**Finding the pressure that gives CaRh2 (cubic Laves) a chosen density**

Target: a density of 8.31 g/cm³ for CaRh2 (cubic Laves), within 0.02 g/cm³. The setting to vary is the pressure. All runs use PBEsol in VASP 6.6.1. The search is limited to 0, 2.5, 5, 7.5 and 10 GPa. Runs cannot be made at any other setting.

At 0 GPa, the first calculation gives 7.92 g/cm³. The value so far is too low. It is known that pressure raises the density. The next setting is therefore 5 GPa. It gives 8.18 g/cm³. The last two runs define a straight line. It meets the target near 7.5 GPa. The run is made at 7.5 GPa, the nearest setting, and gives 8.30 g/cm³. That is close enough to 8.31 g/cm³. No further runs are needed.

The following table gathers every run from the text. Each appears in the order it was made.

```
pressure (GPa)  density (g/cm³)
0                          7.92
5                          8.18
7.5                        8.30
```